## Finding the strain along [100] under uniaxial stress for a set band gap in BaTiO3 (Amm2)

At which strain along [100] under uniaxial stress does the band gap of BaTiO3 (Amm2) come to 2.095 eV, within 0.010 eV? Calculations with LDA in ABINIT answer this. A separate method, PBE, supplies the relaxed crystal structures used here. Only the settings 0, +1.5, +3 and +4.5 % are available for this search.

The initial setting is 0 %, and the result is 2.245 eV.
The first result, from a setting at the end of the range, lies above the target. The remaining settings all lie on one side, and the search picks +3 % from them. This run returns 2.100 eV.
With this result inside the tolerance, the search concludes after two runs.